At which share of Al replaced by Co does the density of Al (fcc) come to 6.203 g/cm³, within 0.300 g/cm³? Calculations with PBEsol in VASP answer this. The data set covers 0, 25, 50, 75 and 100 % and no intermediate settings.

A first calculation at 25 % yields 4.361 g/cm³. At this point the value is too low. To find out which way to go, a run at 0 % is added, and it gives 2.759 g/cm³. By a linear estimate from the last two runs, the target lies at about 54 %. Running at 50 %, the nearest available setting, gives 6.345 g/cm³. That result is close enough to 6.203 g/cm³, and the search stops after three runs.